### Finding the pressure at which Ba3SrH6Se12N2 (P-6) reaches a set density

The task is to find the pressure at which Ba3SrH6Se12N2 (P-6) has a density of 4.8 g/cm³, to within 0.1 g/cm³. I use r2SCAN in the unnamed code for the runs. Calculations can be run at 0, 2, 4 and 8 GPa, but not at values in between or beyond these.

At 8 GPa, the first calculation yields 5.2 g/cm³. At this point the result was too high. It is known that pressure raises the density, so the next run used 4 GPa and gave 4.8 g/cm³. The search is complete after two runs, as the result falls within the tolerance.